We looked for the pressure at which the density of SiGeO4 (C2/m) comes to 5.194 g/cm³, give or take 0.006 g/cm³. All runs were done with MACE-MPA-0 in MACE. We only have calculations at 0, 1.5, 3 and 6 GPa, so those are the settings to choose from.

A first calculation at 0 GPa comes out at 5.133 g/cm³.

So far the result is too low. We know that pressure raises the density, so the search moves to 3 GPa. That run gives 5.196 g/cm³.

That counts as a match for the target, and the search ends here after two runs.

An interpolation between the runs puts the exact value of 5.194 g/cm³ at about 2.90 GPa.